Among 8 chlorine vacancies in crystals that contain oxygen, a crystal is sought whose defect formation energy equals 4.32 eV, within 0.07 eV. Each candidate is calculated in turn with PBEsol in VASP 6.6.1. Known from earlier calculations, the maximum shift of a host atom of the candidates is as follows.

```
candidate     crystal structure                                             defect  max. shift of a host atom (Å)
Sc4CCl4O                      –  Cl vacancy (site 1 of 2), sheet, cell of 19 atoms                          0.058
Ba2BiSbCl2O4               Amm2         Cl vacancy (4-fold site), cell of 29 atoms                          0.081
CuPb2H4Cl2O4               P4mm         Cl vacancy (4-fold site), cell of 25 atoms                          0.111
NaClO4                     Cmcm                       Cl vacancy, cell of 35 atoms                          1.039
Li3ClO                    Pm-3m                       Cl vacancy, cell of 39 atoms                          0.010
CaH2CClO3                  C2/m                       Cl vacancy, cell of 31 atoms                          0.251
Sc2BiClO4                P4/mmm                       Cl vacancy, cell of 31 atoms                          0.019
YClO                     P4/nmm                       Cl vacancy, cell of 23 atoms                          0.149
```

Guided by earlier results for chlorine vacancies in crystals that contain oxygen, in which a larger maximum shift of a host atom mostly came with a lower defect formation energy, the search picks its candidates accordingly.

For the first candidate, the Cl vacancy in CaH2CClO3, the defect formation energy comes out as 3.62 eV. Because the last result is too low, the Cl vacancy in Li3ClO is chosen next for its smaller maximum shift of a host atom, 0.010 Å. It yields 4.43 eV. The last two results, on a straight line, point to a maximum shift of a host atom near 0.043 Å. Among the candidates not yet calculated, the Cl vacancy in Sc4CCl4O (0.058 Å) lies nearest and gives 4.04 eV. Since the result falls short of the target, the next candidate is the Cl vacancy in Sc2BiClO4, with a smaller maximum shift of a host atom of 0.019 Å. Its result is 4.34 eV. The result matches the target of 4.32 eV within the tolerance, so this is the crystal that was looked for.